# Picking one of the crystals that contain gallium by its band gap

Using vdW-DF-C09 in SIESTA, the band gap of 15 crystals that contain gallium is calculated one at a time until one comes to 3.012 eV, within 0.100 eV. These values were computed on structures that had already been relaxed with PBEsol.

The table below gives the known mean atomic mass of each candidate.

| candidate | mean atomic mass (u) |
|---|---|
| Ti2GaC (P6_3/mmc) | 44 |
| GaP (zinc blende) | 50 |
| Y2Ga3Sb5 (Imm2) | 100 |
| GaIn2As3 (Cc) | 87 |
| YGaN2 (I-42d) | 47 |
| GaInN2 (I-42d) | 53 |
| Sr2TaGaN4 (P4mm) | 60 |
| Ca2TaGaN4 (P4mm) | 48 |
| GaAlN2 (P-4m2) | 31 |
| Sc3Ga2N5 (I4/mmm) | 34 |
| GaAlN2 (I-42d) | 31 |
| Al5GaN6 (P31m) | 24 |
| Al5GaAs6 (P31m) | 55 |
| Al7GaN8 (P4/mmm) | 23 |
| Al5GaAs6 (Pmm2) | 55 |

What helps here is that, for crystals that contain gallium, earlier results show a higher mean atomic mass mostly going with a smaller band gap. I picked candidates on that basis.

I started with GaP, which gave 1.522 eV. Since the result is below the target, I moved to a lower mean atomic mass and took Al5GaN6 (24 u), which gave 3.861 eV. From the two latest results, a straight line suggests a mean atomic mass of roughly 33 u. Among the remaining candidates, Sc3Ga2N5 is closest with 34 u. Its result was 0.151 eV. The result lies below the target. The next candidate was GaAlN2 (P-4m2), with a lower mean atomic mass of 31 u, and it gave 2.950 eV. Since that is close enough to 3.012 eV, this crystal is the one the search was meant to find, and the search ends after four runs.